Which of 10 crystals of three elements has a band gap of 2.134 eV, within 0.100 eV? The band gap is calculated with WC in FLEUR, one candidate at a time. Relaxation of the structures had been done with LDA in advance. Known values of mean atomic mass for all candidates are as follows.

| candidate | structure | mean atomic mass (u) |
|---|---|---|
| HfWO4 | P2_1/c | 71.1 |
| Mg4Bi2Se | P4/mmm | 84.9 |
| Sn2SeS | P4/mmm | 87.1 |
| CoPdO2 | R-3m | 49.3 |
| TiTaN2 | P-6m2 | 64.2 |
| Mg2ZnO3 | P-3m1 | 27.0 |
| SrClF | half-Heusler | 47.4 |
| Zn6SnO8 | Fm-3m | 42.6 |
| CaSnO3 | cubic perovskite | 41.4 |
| YTaO4 | P-4m2 | 55.6 |

Among crystals of three elements, a higher mean atomic mass has mostly gone with a smaller band gap in earlier results. The search uses this as a guide. First, Mg2ZnO3 is calculated, giving 3.328 eV. Too high. Next comes CaSnO3, whose mean atomic mass is higher at 41.4 u, and it gives 2.073 eV. This is within the tolerance of the target, so this crystal is the one sought.